## Tuning the density of LaYH6O6 (P-6) by biaxial strain in the (0001) plane

This search finds the biaxial strain in the (0001) plane that brings the density of LaYH6O6 (P-6) to 4.34 g/cm³, with a tolerance of 0.01 g/cm³. All runs were done with PBEsol in Quantum ESPRESSO. Only the settings -2.4, -1.2, 0, +1.2 and +2.4 % can be used here, so any value in between has to be judged from these runs.

We start at 0 %. This gives 4.27 g/cm³.

At this point the result is too low. It is known that stretching a crystal usually lowers its density. Following that, the next run uses −1.2 %, and the value there is 4.34 g/cm³.

This falls inside the tolerance, so no further runs are needed. In total the search took two runs.